Search over biaxial strain in the (001) plane for a wanted density of MnPS3 (C2/m)

For MnPS3 (C2/m), the biaxial strain in the (001) plane was sought at which the density equalled 2.89 g/cm³ to within 0.01 g/cm³. The runs used rev-vdW-DF2 in VASP. Calculations could be carried out only at -3, -1.5, 0, +1.5 and +3 %.

At -3 %, the first run gave 3.18 g/cm³. At this point the result was too high. It is known that stretching a crystal usually lowers its density. The search therefore moved to 0 %, which gave 3.03 g/cm³.

From the last two runs, a linear estimate placed the target near +2.8 %. The nearest available setting, +3 %, gave 2.90 g/cm³. The run at +3 % gave 2.90 g/cm³, which met the target of 2.89 g/cm³. The search took three runs.